# The strain along [1-100] under uniaxial stress at which CuCl (wurtzite) attains a given volume per atom

Which strain along [1-100] under uniaxial stress brings the volume per atom of CuCl (wurtzite) to 20.057 Å³, within 0.010 Å³, was established by successive PBE calculations with GPAW. Calculations are available only at -2, -1, 0, +1 and +2 %, so the search is confined to these settings.

Starting at −1 %, the calculation gives 20.092 Å³. Because stretching a crystal usually gives it more volume, a result that is too high points to the side of the range where −2 % lies, and the run at that setting gave 20.037 Å³. The search ended without a suitable setting. The target of 20.057 Å³ lies between the results for the neighbouring settings −2 % and −1 %, but neither comes within the tolerance. The closer of the two is −2 %, with 20.037 Å³, and a straight line between the two results reaches the target at about −1.6 %.